### Searching crystals that contain aluminium for a target Young's modulus

Task: find which of 11 crystals that contain aluminium has a Young's modulus of 95 GPa within 5 GPa, calculating the Young's modulus with MACE-MPA-0+D3(BJ) in MACE 0.3.16 for one candidate at a time. From earlier calculations, the candidates have the following formation energies.

```
candidate            formation energy (eV/atom)
Al8AsP7 (Cm)                             -0.565
Al6Sb2As3P (Cm)                          -0.316
ScAlIn2O6 (P-6m2)                        -2.600
AlGa5As6 (C222)                          -0.338
Al4SbAsP2 (P-42m)                        -0.373
Al5GaN6 (P31m)                           -1.397
AlGa3In2Sb3As3 (Cm)                      -0.162
YAlGa2N4 (Cmm2)                          -0.971
Al4As3PO16 (I-4)                         -2.311
ScAl2InN4 (Pm)                           -1.176
MgAl3GaCdO8 (R3m)                        -2.703
```

In earlier results for crystals that contain aluminium, formation energies and Young's moduli mostly move in opposite directions, a higher formation energy going with a lower Young's modulus. This guides the choice.

For Al6Sb2As3P, tried first, the Young's modulus comes out at 87 GPa.

Too low. Next is Al4SbAsP2, whose formation energy is lower (-0.373 eV/atom). Result: 98 GPa.

So this crystal is the one sought.